Which of 10 crystals that contain zinc has a band gap of 0.90 eV, within 0.06 eV? The band gap is calculated with PBE+D3(BJ) in Quantum ESPRESSO 7.5, one candidate at a time. Before these calculations, the structures had been relaxed with another method, PBEsol.

The following table gives the mean atomic mass, which is known in advance for all candidates:

| candidate | mean atomic mass (u) |
|---|---|
| ZnCdHgTe3 (P3m1) | 126.86 |
| Mg5ZnO6 (Cm) | 23.57 |
| MgZn2CdO4 (Pm) | 41.43 |
| ZnCu (R-3m) | 64.46 |
| ZnO (P4_2/mnm) | 40.69 |
| ZnHgTeSe (P3m1) | 118.14 |
| MgZn3O4 (P-4m2) | 35.56 |
| BaSrZnAs2 (P3m1) | 88.03 |
| MgZn3S4 (Pm-3m) | 43.59 |
| MgZn3Se2S2 (P3m1) | 55.31 |

To pick the next candidate, we use a trend seen in earlier results for crystals that contain zinc: a higher mean atomic mass mostly comes with a smaller band gap.

The first candidate is MgZn3S4, with a band gap of 0.00 eV. The result is too low, so the search moves to a lower mean atomic mass. For MgZn3O4, with 35.56 u, the value is 1.27 eV. From a linear estimate based on the last two results, the target lies near a mean atomic mass of 37.90 u. We take ZnO (40.69 u) and get 0.90 eV. Since the result lies within the tolerance, the search is over and this crystal is the one sought.